Out of 10 crystals that contain nitrogen, I looked for one with an electronic permittivity of 5.389, within 0.200. Each candidate was calculated in turn using PBEsol in VASP 6.6.1. The geometries come from an earlier relaxation with PBE. The table below lists the band gap of each candidate, taken from earlier calculations.

<table>
<tr><th>candidate</th><th>band gap (eV)</th></tr>
<tr><td>GaN (rock salt)</td><td>0.324</td></tr>
<tr><td>Mg2SiSnN4 (I-4)</td><td>1.955</td></tr>
<tr><td>ScAlGa2N4 (P-42m)</td><td>2.358</td></tr>
<tr><td>Si2GeN4 (Imma)</td><td>1.765</td></tr>
<tr><td>YScInN3 (P3m1)</td><td>1.121</td></tr>
<tr><td>BN (wurtzite)</td><td>4.983</td></tr>
<tr><td>GaN (wurtzite)</td><td>1.673</td></tr>
<tr><td>AlN (wurtzite)</td><td>3.954</td></tr>
<tr><td>GaN (zinc blende)</td><td>1.504</td></tr>
<tr><td>Si3N4 (P6_3/m)</td><td>4.106</td></tr>
</table>

In earlier results for crystals that contain nitrogen, the band gap and the electronic permittivity mostly move in opposite directions, with a larger band gap going with a lower electronic permittivity, and this guided the choice. The calculation for Si3N4, the first candidate, gives 4.329. As this is too low, a crystal with a smaller band gap was needed, and AlN, at 3.954 eV, gives 4.603. The result falls short of the target, so Mg2SiSnN4 was chosen for its smaller band gap (1.955 eV). It gives 5.285. This is close enough to 5.389 to meet the tolerance, so this crystal is the one that was wanted.